The task is to find, among 13 point defects in crystals that contain magnesium, one whose substitution energy equals -0.9 eV within 0.2 eV. Calculations with SevenNet-l3i5+D3(BJ) in SevenNet are done one candidate at a time. We begin with known results. Earlier calculations provide the change in volume per atom of each candidate, as listed below.

```
candidate,crystal structure,defect,change in volume (%)
Mg6SeS5,P3m1,"As-doped, cell of 48 atoms",0.0
KMgP,Cmme,"Ca-doped, −4.5% biaxial strain in the (110) plane, cell of 24 atoms",-0.6
MgCdSn2O6,R3,"Sb-doped, cell of 40 atoms",0.3
Mg4ZnO5,C2/m,"As-doped, cell of 30 atoms",8.0
KMgAs,Pmmn,"Bi-doped, −3% biaxial strain in the (100) plane, cell of 24 atoms",1.8
MgZnO2,Cm,"In-doped, cell of 36 atoms",1.7
MgScGaSnN4,Pm,"S-doped, cell of 32 atoms",3.4
La2MgGeO6,R-3,"Al-doped, cell of 40 atoms",0.0
Mg3Nb6O11,P-3m1,"Ti-doped, cell of 40 atoms",-0.9
Mg3ZnTe4,P-43m,"Cl-doped, cell of 32 atoms",-0.7
MgZnGe2O6,R3,"F-doped, cell of 40 atoms",1.6
MgZn3O4,R-3m,"F-doped, cell of 32 atoms",2.1
Ba2MgP2,Ibam,"S-doped, cell of 30 atoms",-0.2
```

For point defects in crystals that contain magnesium, earlier results indicate that the change in volume per atom and the substitution energy tend to rise together. This informs which candidate to try. The first candidate is F-doped MgZnGe2O6. Its substitution energy comes out as 0.3 eV. This is too high. The next candidate should have a smaller change in volume per atom. We take Sb-doped MgCdSn2O6, with a change in volume per atom of 0.3 %. It gives 1.2 eV. Against expectation, Sb-doped MgCdSn2O6 moved away from the target. The change in volume per atom is a useful guide, but not a complete one. We proceed. With the value too high, Ti-doped Mg3Nb6O11 follows, having a smaller change in volume per atom of -0.9 %. It gives -1.2 eV. A linear estimate from the last two results points to a change in volume per atom near -0.8 %. The closest candidate left is Cl-doped Mg3ZnTe4, with -0.7 %. Its value is -1.0 eV. The search is complete after four runs. This is the crystal sought.